Finding the share of B replaced by Al that gives BN (single layer) a chosen mean nearest-neighbour distance

At which share of B replaced by Al does the mean nearest-neighbour distance of BN (single layer) equal 1.7813 Å, within 0.0200 Å? Calculations with PBE+D4 in CP2K settle it. Only 0, 33.3, 66.7 and 100 % can be used. Other settings are not available for runs.

The search starts at 0 %. The result is 1.4488 Å. Run one sat at the edge of the available settings. It came out too low. The remaining candidates all lie on one side. Next is 33.3 %. Its value is 1.5182 Å.

The last step closed part of the gap. Going further, to 66.7 %, gives 1.5790 Å. The last step went the right way. It did not go far enough. The next run is at 100 %. It gives 1.7944 Å. The target is met. The search ends here, after four runs.